Finding the share of Re replaced by Os that gives Re (hcp) a chosen density

Suppose we need the density of Re (hcp) to be 21.254 g/cm³, within 0.070 g/cm³. We find the share of Re replaced by Os that achieves this by calculating with PBEsol in VASP at one setting after another. Only a fixed set of settings is available for the runs, namely 0, 12.5, 50, 87.5 and 100 %.

The first run, at 87.5 %, gives 22.546 g/cm³. The value is too high so far. Since one result says nothing about the direction, we try a second setting, 100 %, and obtain 22.715 g/cm³.

The last step went the wrong way, so we try 12.5 %, on the other side. It gives 21.435 g/cm³. Assuming the result changes linearly through the last two runs, the target lies at about 0 %. Using the nearest possible setting, 0 %, we obtain 21.237 g/cm³. This result meets the target within the tolerance, so we stopped the search at this point.